This section asks what biaxial strain in the (11-20) plane brings the volume per atom of VGa3O7 (R3m) to 12.48 Å³. A tolerance of 0.02 Å³ applies, and the calculations use PET-OMat-S in UPET. Calculations are available only at -1, 0, +1 and +2 %.

Starting at +2 %, the calculation returns 12.72 Å³. The value so far is too high. It is known that stretching a crystal usually gives it more volume. The next run therefore uses 0 %, which gives 12.48 Å³. The result lies within the tolerance. The setting 0 % gives 12.48 Å³, which meets the target of 12.48 Å³. In all, two runs were needed.